For MgO (rock salt) I look for the biaxial strain in the plane normal to [111] that brings the shortest interatomic distance to 2.093 Å, give or take 0.001 Å, using r2SCAN in the unnamed code. My calculations are restricted to -2.5, -2.08, -1.67, -1.25, -0.83, -0.42 and 0 %, so the answer has to come from those runs.

First run at -1.25 %: 2.088 Å. The last result is too low, and stretching a crystal usually moves its atoms apart. I therefore chose -0.42 % as the next setting. Result: 2.097 Å. Taking the last two points as a straight line puts the target at roughly -0.79 %, so I go to -0.83 %, the nearest setting. It gives 2.093 Å. That is within the tolerance, so I stop here after three runs.